The task is to find the pressure at which the volume per atom of ZrTi (CsCl type) reaches 18.46 Å³, within 0.10 Å³. Calculations with PBEsol in SIESTA 5.4.2 answer it. Settings are fixed in advance. They are 0, 5, 10 and 15 GPa, and runs are possible at these only.

First run: at 0 GPa, the value is 19.24 Å³. The value so far is too high. It is known that pressure lowers the volume per atom. The next setting is therefore 10 GPa. It gives 17.70 Å³. A linear estimate from the last two runs points to about 5.1 GPa. The closest setting that can be used is 5 GPa. The result there is 18.40 Å³. The target is met. The search ends here, after three runs.